Search over biaxial strain in the (001) plane for a target maximum atomic spin moment in Hf4CrN5 (I4/m)

At which biaxial strain in the (001) plane does Hf4CrN5 (I4/m) attain a maximum atomic spin moment of 2.95 μB, within 0.02 μB? The question was addressed by a series of PBE calculations in CP2K. These calculations start from structures relaxed with a different method, PBEsol. Calculations are available only at -3, -2, -1 and 0 %.

The search was started at −1 %, where a value of 2.83 μB was obtained. A value below the target was obtained, and one run alone gives no direction, so −3 % was tried next, with the result 2.65 μB. A straight line through the last two runs reaches the target at about +0.3 %. The nearest available setting, 0 %, gave 2.95 μB. With this result inside the tolerance, the search was concluded after three runs.